### Finding the strain along [001] under uniaxial stress that gives BaCdBiF (P4/nmm) the wanted minimum direct gap

At which strain along [001] under uniaxial stress does the minimum direct gap of BaCdBiF (P4/nmm) reach 0.24 eV, within 0.01 eV? I ran PBE calculations in the unnamed code to find out. For this check, the available settings are -1, 0, +1 and +2 %, so the answer has to come from one of those.

Starting point 0 %, result 0.20 eV. Below target. To see which way to go, the next run is at -1 %, with 0.17 eV. Drawing a straight line through the last two results puts the target near +1.3 %. I ran the nearest setting, +1 %, and got 0.24 eV. Close enough to the target of 0.24 eV. Done after three runs.

A summary of each run follows, listed in the order it was done.

| strain (%) | minimum direct gap (eV) |
|---|---|
| 0 | 0.20 |
| -1 | 0.17 |
| 1 | 0.24 |